We seek the biaxial strain in its plane at which Sb4Se3S3 (single layer) has a band gap of 0.904 eV, to within 0.009 eV, and determine it with PBEsol calculations in SIESTA 5.4.2. The crystal structures had been relaxed beforehand with another method, r2SCAN. Only a discrete set of settings can be examined here, namely 0, +1, +2 and +4 %.

At 0 %, the starting point, the result is 0.969 eV.

A value that is too high at the very edge of the range leaves only one side to search. Of the settings on that side, +2 % comes next. It gives 0.900 eV. The target of 0.904 eV is thus met within the tolerance, and the search ends.